Crystals of space group Pm-3n: selection by density

This section searches 12 crystals of space group Pm-3n for a crystal with a density of 12.00 g/cm³, allowing a deviation of 0.40 g/cm³. Calculations with MACE-MPA-0 in MACE 0.3.16 are carried out for one candidate after another. Before the search, the mean atomic mass of all candidates is known. The values are given below.

| candidate | mean atomic mass (u) |
|---|---|
| Nb3Al | 76.43 |
| Fe3Si | 48.91 |
| Re3Ge | 157.81 |
| Nb3Sn | 99.36 |
| AlMo3 | 78.71 |
| Ta3Sb | 166.15 |
| Ta3Pt | 184.48 |
| CaPt3O4 | 86.16 |
| RuW3 | 163.15 |
| GaW3 | 155.31 |
| Mo3Ge | 90.12 |
| Ti3Ir | 83.96 |

Earlier results for crystals of space group Pm-3n show that those with a higher mean atomic mass mostly have a higher density. This guides the choice of candidates.

The calculation for Nb3Al, the first candidate, gives 7.19 g/cm³.

This is too low, so the next candidate should have a higher mean atomic mass: Nb3Sn, with 99.36 u. It gives 8.68 g/cm³.

A linear estimate from the last two results suggests a mean atomic mass of roughly 150.45 u. The closest remaining candidate is GaW3 (155.31 u), which yields 16.54 g/cm³.

The interval from 99.36 u to 155.31 u is where, according to the results and the guiding rule, the mean atomic mass of the wanted crystal should lie. None of the candidates not yet computed falls inside it, and the search therefore ended without a result. Its closest approach was Nb3Sn, at 8.68 g/cm³.